### Search over pressure for a wanted lattice parameter c of ZrWO5 (I4mm)

Calculations with PBEsol in VASP 6.6.1 determine the pressure that brings the lattice parameter c of ZrWO5 (I4mm) to 9.63 Å within 0.02 Å. Only the settings 0, 1.5, 3, 4.5 and 6 GPa are available for runs.

Starting at 3 GPa, the result is 9.56 Å.

The value so far is too low. Since pressure usually shortens the lattice parameters, the next setting is 0 GPa, which gives 9.72 Å.

By a straight line through the last two runs, the target lies at about 1.7 GPa. Run at 1.5 GPa, the nearest available: 9.64 Å.

That matches 9.63 Å within tolerance, and the search stops here, after three runs.

Runs in chronological order:

<table>
<tr><th>pressure (GPa)</th><th>c (Å)</th></tr>
<tr><td>3</td><td>9.56</td></tr>
<tr><td>0</td><td>9.72</td></tr>
<tr><td>1.5</td><td>9.64</td></tr>
</table>